Tuning the refractive index of KNbO3 (R3m) by biaxial strain in the (11-20) plane

At which biaxial strain in the (11-20) plane does the refractive index of KNbO3 (R3m) come to 2.16, within 0.01? Calculations with r2SCAN, run in the unnamed code, are used to settle this. No runs can be made between the listed settings, which are -2, -1, 0, +1 and +2 %.

The search begins at 0 %, where the calculation gives 2.21. This is too high, and a single run does not show which way the setting should move, so a second run follows at −2 %. It gives 2.25. A straight line through the last two runs reaches the target at about +2.5 %. The nearest available setting is +2 %, which gives 2.16. With this, the target of 2.16 is met within the tolerance, and no further runs are needed.